## Finding a suitable electron affinity among films with (111) faces

The aim is to find, among 10 films with (111) faces, a crystal with an electron affinity of 4.34 eV, allowing 0.10 eV. Calculations with PBE in GPAW 26.7.0 are done for one candidate after another.

For each candidate, the table below lists the mean nearest-neighbour distance obtained in earlier calculations.

```
candidate       crystal structure                               film  mean nearest-neighbour distance (Å)
Na2Li4Te3(111)                  –            11 Å, Na at the surface                                 2.85
Rb2Se(111)           antifluorite                              9.2 Å                                 3.51
AlCu3(111)             Cu3Au type                              4.3 Å                                 2.61
Li4In2Te3(111)                  –            11 Å, In at the surface                                 2.92
Rb2TiCl6(111)               Fm-3m                             11.8 Å                                 2.62
Si4Cl(111)                      –  13 Å, H-capped, Cl at the surface                                 2.25
Cu2O(111)                   Pn-3m                              7.5 Å                                 1.87
SrF2(111)                fluorite                              6.8 Å                                 2.50
Rb2TeCl6(111)               Fm-3m                              6.1 Å                                 2.76
Mg2Ge(111)           antifluorite                              3.7 Å                                 2.74
```

The choice of candidates is guided by earlier results for films with (111) faces, in which a larger mean nearest-neighbour distance usually came with a smaller electron affinity. Starting with SrF2(111), we obtain an electron affinity of 1.43 eV. Since the value is too low, we move to a crystal with a smaller mean nearest-neighbour distance, namely Cu2O(111) at 1.87 Å. Its result is 4.33 eV. The value for Cu2O(111), 4.33 eV, lies close enough to 4.34 eV, which concludes the search after two runs.